Calculations with r2SCAN in VASP were made, one candidate at a time, to find which of 12 crystals of two elements reached a density of 4.0 g/cm³, within 0.5 g/cm³. For all candidates, the mean atomic mass had already been established. It is listed below.

| candidate | structure | mean atomic mass (u) |
|---|---|---|
| Ag2Te | Cmcm | 114.4 |
| NbPt | R-3m | 144.0 |
| Al3Pd5 | Cmmm | 76.6 |
| ZnS | P3m1 | 48.7 |
| Ca2In | Pnma | 65.0 |
| RbO | zinc blende | 50.7 |
| NaI | rock salt | 74.9 |
| TaAl2 | P6_422 | 78.3 |
| ScPt5 | P6/mmm | 170.1 |
| Si3Ge | Fmm2 | 39.2 |
| NbCu | R-3m | 78.2 |
| CrW | CsCl type | 117.9 |

Among crystals of two elements, earlier results had shown that a higher mean atomic mass was mostly accompanied by a higher density. I used this to choose the next candidate.

The calculation for Al3Pd5, the first candidate, gave 8.9 g/cm³. The result was too high. A candidate with a lower mean atomic mass was therefore chosen, Si3Ge at 39.2 u, and it gave 3.0 g/cm³. Based on a linear estimate from the last two results, the target corresponded to a mean atomic mass of about 45.5 u. Next came ZnS, the nearest remaining candidate (48.7 u), which gave 4.1 g/cm³. It was thus the crystal the search had aimed at, and no further candidates were examined.